### Worked example: choosing among point defects in crystals that contain oxygen by change in volume per atom

Consider 10 point defects in crystals that contain oxygen. Using PET-OMat-S+D3(BJ) in UPET 0.3.1, we calculate the change in volume per atom candidate by candidate until one reaches −5.4 % within 0.3 %. Earlier calculations give the distance to the site's neighbours of each candidate, as listed in the table below.

| candidate | crystal structure | defect | mean distance to neighbours (Å) |
|---|---|---|---|
| Zn2PHO5 | P-1 | Al-doped, cell of 36 atoms | 1.88 |
| AlGa2InO6 | R3 | Ge-doped, cell of 40 atoms | 1.94 |
| ZrTi3O8 | C222 | Nb-doped, cell of 36 atoms | 2.00 |
| SiO2 | P3_121 | 16.7% B | 1.46 |
| GeO2 | P4_12_12 | Nb-doped, cell of 24 atoms | 1.89 |
| NbVO5 | Cm | Ta-doped, cell of 28 atoms | 1.92 |
| WMoO4 | P-6m2 | Nb-doped, cell of 24 atoms | 2.10 |
| SiGeN2O | P2_1 | 25% S | 2.32 |
| Sr2Ti3O8 | C2/m | In-doped, cell of 26 atoms | 2.20 |
| Ti2CO2 | I-4m2 | N-doped, cell of 25 atoms | 2.02 |

Earlier results give a useful hint here. For point defects in crystals that contain oxygen, a larger distance to the site's neighbours mostly goes together with a larger change in volume per atom, so we can use the distance to the site's neighbours of each candidate to guide the choice. First we calculate Ta-doped NbVO5 and obtain a change in volume per atom of −0.8 %. The value lies above the target, so the next candidate should have a smaller distance to the site's neighbours. We take Al-doped Zn2PHO5, with 1.88 Å, and obtain −1.6 %. We are above the target and therefore move to a smaller distance to the site's neighbours. For SiO2 with 16.7% B, at 1.46 Å, we find −5.5 %. The result meets the condition, so this is the crystal sought, found after three runs.